## Fermi velocity target across crystals that contain rhodium

Target: Fermi velocity of 9.0 ×10⁵ m/s, tolerance 0.2 ×10⁵ m/s, among 9 crystals that contain rhodium. Fermi velocity is computed per candidate, using HSE06 in the unnamed plane-wave code.

Volume per atom of the candidates, from earlier calculations:

```
candidate   structure  volume per atom (Å³)
Al2RhIr       Heusler                13.204
In2Rh          P4/mmm                21.016
RhPb        NiAs type                20.313
PtRh2            Immm                14.028
Cu2Rh       CdI2 type                12.639
NbCo2Rh        P4/mmm                12.479
NbNi2Rh        P4/mmm                12.751
VRh3       Cu3Au type                13.205
CuRh2          I4/mmm                13.172
```

The choice follows a trend seen before in crystals that contain rhodium. A larger volume per atom there mostly means a higher Fermi velocity.

1. Run 1, CuRh2: 4.1 ×10⁵ m/s.
2. The result is below target, so In2Rh, with a larger volume per atom of 21.016 Å³, is next. It gives 9.1 ×10⁵ m/s.

That matches the target of 9.0 ×10⁵ m/s, so this crystal is the answer. Search closed after two runs.